I search 14 crystals of space group Cm for a band gap of 0.967 eV ± 0.100 eV, calculating one candidate after another with PBEsol in Quantum ESPRESSO 7.5. All calculations start from structures relaxed with PBE.

The table shows the mean atomic mass, which is known for all candidates.

| candidate | mean atomic mass (u) |
|---|---|
| Y5GaN6 | 49.86 |
| Si2SnPb5 | 151.36 |
| MgGe2PbN4 | 54.10 |
| Ta5NbC2N4 | 89.81 |
| SiGeN2O | 28.95 |
| Ca2Mg4Bi3As | 87.92 |
| NbSiC2 | 36.25 |
| GaAlN2 | 31.18 |
| ZrHf2TiO8 | 52.01 |
| Sc3AlB2N6 | 22.29 |
| Al6Sb3As2P | 59.00 |
| Cd5Te3Se2 | 110.28 |
| TaNbAl2O8 | 37.98 |
| Nb3AsP2 | 69.26 |

Guide for the choice: in earlier results for crystals of space group Cm, crystals with a higher mean atomic mass have mostly had a smaller band gap. The search begins with Sc3AlB2N6, with a band gap of 1.559 eV. Too high. I pick TaNbAl2O8, with a higher mean atomic mass of 37.98 u, and get 3.693 eV. For TaNbAl2O8, the value went the wrong way, which shows that the mean atomic mass is only part of the picture. Since the value was above the target, Cd5Te3Se2 was tried next, with a higher mean atomic mass of 110.28 u. The result was 0.274 eV. A straight line through the last two results puts the target at a mean atomic mass of about 95.63 u. Of those left, Ta5NbC2N4 comes nearest (89.81 u), and it gives 0.000 eV. The result of Ta5NbC2N4 moved away from the target, against the rule of thumb, so the mean atomic mass is not all that counts. Since the value falls short, I move to a lower mean atomic mass and choose Al6Sb3As2P (59.00 u). The result is 0.319 eV. The result is below the target. Next is Y5GaN6, whose mean atomic mass is lower at 49.86 u. It gives 0.972 eV. The result is close enough to 0.967 eV. I take this crystal as the answer.